## Searching crystals that contain arsenic for a chosen Young's modulus

Which of 17 crystals that contain arsenic has a Young's modulus of 170 GPa, within 7 GPa? To answer this, we calculate the Young's modulus with PET-OMat-S in UPET, one candidate at a time. The table below lists the volume per atom of each candidate, taken from earlier calculations.

```
candidate	volume per atom (Å³)
Co3NiSb3As5 (Pm)	17.78
Fe3NiSbAs7 (Pm)	16.18
Al4In4Sb5As3 (Pmm2)	30.51
BaSrZnAs2 (P3m1)	30.16
Ga4AsP3 (Cm)	21.57
Cs7K5In2As6 (Pm)	42.17
K6InAs3 (P2_1/m)	34.73
Ca2Y2As2C (P-6m2)	26.03
AlBBiAs (R3m)	22.64
Ta2NbAsO10 (Cm)	13.23
Al2GaInSbAs3 (Pm)	26.63
GaInCdSiAs4 (I-4)	25.70
FeRhBiAs (P3m1)	18.71
LiZnFe2As2 (Pmma)	14.43
AlGa5Sb3As2P (Pm)	26.27
AlInB10As12 (Cm)	15.82
InBAsP (Ima2)	19.40
```

Earlier results for crystals that contain arsenic show that those with a larger volume per atom mostly have a lower Young's modulus, and this guides the choice of candidates. We begin with AlGa5Sb3As2P. Its Young's modulus comes out as 83 GPa. As the value falls short of the target, a crystal with a smaller volume per atom is chosen next. This is Ta2NbAsO10, at 13.23 Å³, and the result is 173 GPa. With this result the search ends: this crystal is the one that was looked for.